# A search over films that contain gallium for a set surface energy

Exercise: which of 11 films that contain gallium has a surface energy of 2.665 J/m², within 0.060 J/m²? The surface energy is calculated with PET-OMAD-S+D3(BJ) in UPET, one candidate at a time. Each candidate's mean nearest-neighbour distance is known from earlier calculations and is shown in the table.

<table>
<tr><th>candidate</th><th>crystal structure</th><th>film</th><th>mean nearest-neighbour distance (Å)</th></tr>
<tr><td>Al4GaP5(100)</td><td>Imm2</td><td>3.9 Å</td><td>2.290</td></tr>
<tr><td>GaInSbAs(11-20)</td><td>P3m1</td><td>10.7 Å</td><td>2.521</td></tr>
<tr><td>GaAlN2(10-10)</td><td>R-3m</td><td>3.4 Å</td><td>1.912</td></tr>
<tr><td>Ga4InSb5(11-20)</td><td>R3m</td><td>8.8 Å</td><td>2.642</td></tr>
<tr><td>Al2GaIn2As5(11-20)</td><td>R3m</td><td>6.2 Å</td><td>2.487</td></tr>
<tr><td>GaInN2(11-20)</td><td>R-3m</td><td>6.3 Å</td><td>2.018</td></tr>
<tr><td>Sc2GaN3(001)</td><td>I4/mmm</td><td>6.6 Å</td><td>2.091</td></tr>
<tr><td>GaInO3(11-20)</td><td>R3c</td><td>7.9 Å</td><td>1.949</td></tr>
<tr><td>AlGaInP3(11-20)</td><td>P3m1</td><td>6.0 Å</td><td>2.357</td></tr>
<tr><td>Ga3In2P5(11-20)</td><td>R3m</td><td>4.0 Å</td><td>2.348</td></tr>
<tr><td>Ga2InN3(100)</td><td>Cmc2_1</td><td>9.9 Å</td><td>1.929</td></tr>
</table>

To choose, we look at earlier results for films that contain gallium. There, a lower surface energy mostly goes with a larger mean nearest-neighbour distance.

For Al4GaP5(100), the first candidate, we get 1.078 J/m².

We are too low. A crystal with a smaller mean nearest-neighbour distance should help. GaAlN2(10-10) has 1.912 Å and gives 2.625 J/m².

This crystal is the one we were looking for.